Search among crystals that contain sulfur for a specified volume per atom

From a set of 15 crystals that contain sulfur, a crystal with a volume per atom of 20.7 Å³ (tolerance 0.7 Å³) is sought. The calculations are carried out with SevenNet-l3i5 in SevenNet 0.13.0, for one candidate at a time. The values of the mean atomic mass, known beforehand for all candidates, are given in the table below.

```
candidate     structure  mean atomic mass (u)
Mg2Zn2Se3S           Pm                 56.04
K3SbS4            I-43m                 45.91
Hg3SeS2            P3m1                124.14
CdCu2SnTe2S2       Fmm2                 84.69
Hg3TeSeS           P3m1                140.07
TaNb5S4O4            Pm                 59.84
Cd4TeSeS2            Cm                 90.04
Cd3SeS2            P3m1                 80.05
Zn4TeSeS2          P3m1                 66.53
CdSO4            Pmn2_1                 34.74
KTaSO2           P4/mmm                 56.82
NaBiS2             R-3m                 74.02
Na2Ta2S5O        I4/mmm                 58.42
MgCdS2O8           Amm2                 27.40
Hg5Te2Se2S          R3m                144.82
```

For crystals that contain sulfur, previous results show a tendency for the volume per atom to be larger where the mean atomic mass is higher. This is used to guide the search.

Calculated first, KTaSO2 gives a volume per atom of 16.3 Å³. With the value too low, Cd3SeS2 is chosen next for its higher mean atomic mass of 80.05 u. The calculation returns 27.4 Å³. Linear estimation from the two latest results points to a mean atomic mass near 66.03 u. The remaining candidate closest to this is Zn4TeSeS2 (66.53 u), for which the result is 23.4 Å³. A straight line through the last two results puts the target at a mean atomic mass of about 57.40 u. Among the remaining candidates, Na2Ta2S5O comes nearest, with 58.42 u, and it gives 20.6 Å³. This crystal therefore meets the target of 20.7 Å³ within the tolerance and is the one sought.